This section asks which pressure gives ScAlN2 (P3m1) a lattice parameter a of 3.3126 Å, within 0.0020 Å, and answers it with PBE calculations in SIESTA 5.4.2. Calculations can be done at 0, 3, 6 and 9 GPa and at no other setting.

A first calculation at 0 GPa yields 3.3493 Å.
It is known that pressure usually shortens the lattice parameters. With the current value too high, the search continues at 3 GPa, which yields 3.3336 Å.
By a linear estimate from the last two runs, the target lies at about 7.0 GPa. The next run is at 6 GPa, the nearest available setting, and gives 3.3211 Å.
A straight line through the two latest results crosses the target near 8.0 GPa. The closest available setting is 9 GPa, and it yields 3.3132 Å.
This is within the tolerance, and the search ends.